At which pressure does the lattice parameter a of Pd2Ge (P6_3/mmc) reach 4.2318 Å, within 0.0030 Å? We answer this with calculations using PET-OMAD-S in UPET. Settings in between cannot be run. The allowed settings are 0, 3, 6 and 12 GPa.

A first run at 6 GPa gives 4.2171 Å. The last result was too low. The next step follows from the fact that pressure usually shortens the lattice parameters. We therefore try 3 GPa. The run gives 4.2329 Å. The target of 4.2318 Å is met at 3 GPa, with 4.2329 Å. In total we made two runs. To hit exactly 4.2318 Å, the setting would be about 3.21 GPa. This follows from interpolation between the runs.